The pressure at which SrTiO3 (cubic perovskite) reaches a target volume per atom

We want to find the pressure at which the volume per atom of SrTiO3 (cubic perovskite) reaches 11.68 Å³, within 0.04 Å³. To answer this, we run calculations with PET-MAD-S 1.6 in UPET 0.3.1. We can only run the calculations at 0, 4, 8, 12 and 16 GPa.

The first run, at 8 GPa, gives 11.43 Å³. The current value is too low, and pressure lowers the volume per atom. The next setting is therefore 4 GPa. It returns 11.66 Å³. This meets the target of 11.68 Å³ within the tolerance, and the search finishes after two runs.